AlBN2 (Pmm2): vary pressure until the minimum direct gap is 2.45 eV (tolerance 0.01 eV). Calculated with LDA using VASP 6.6.1. Crystal structures were relaxed with r2SCAN+D3(BJ) before these calculations. Runs are available only at 0, 1.5, 3 and 4.5 GPa.

The first calculation, at 0 GPa, gives 2.40 eV.

Result of the first run is below the target. That run already sat at the limit of the range, so the search can only move one way. 1.5 GPa gives 2.45 eV.

This is within the tolerance around the target of 2.45 eV, so the search ends here after two runs.